For CdTe (wurtzite), the thickness of a film with (10-10) faces giving an electron affinity of 3.99 eV (within 0.03 eV) is determined by a series of PBE runs in VASP 6.6.1. Calculations are available for 4, 8.1, 12.1 and 16.2 Å only.

At 4 Å, the first run yields 3.68 eV. Since the value at the extreme setting was already too low, the search is limited to the settings on one side. 12.1 Å is tried next and gives 4.12 eV. Between 4 Å and 12.1 Å the target must be crossed, so 8.1 Å is calculated next and gives 3.97 eV. With this, the tolerance is satisfied. In total, three runs were made.

For reference, the runs are collected below in chronological order.

| thickness (Å) | electron affinity (eV) |
|---|---|
| 4 | 3.68 |
| 12.1 | 4.12 |
| 8.1 | 3.97 |